# The electron affinity of MgTe (wurtzite) as a function of thickness of a film with (11-20) faces, with a search for a target value

Here I determine, with PBEsol calculations in Quantum ESPRESSO, the thickness of a film with (11-20) faces at which MgTe (wurtzite) has an electron affinity of 3.314 eV within 0.010 eV. I could only run the calculations at 6.8, 11.4, 16 and 20.5 Å.

The first run, at 20.5 Å, gives 3.361 eV. At the extreme setting used first, the computed value is too high. The remaining settings lie on a single side, and 11.4 Å is taken next. It gives 3.252 eV.

The target lies between the results at 11.4 Å and 20.5 Å, so I try 16 Å, which lies between them. It gives 3.319 eV. This falls within the tolerance, so I ended the search.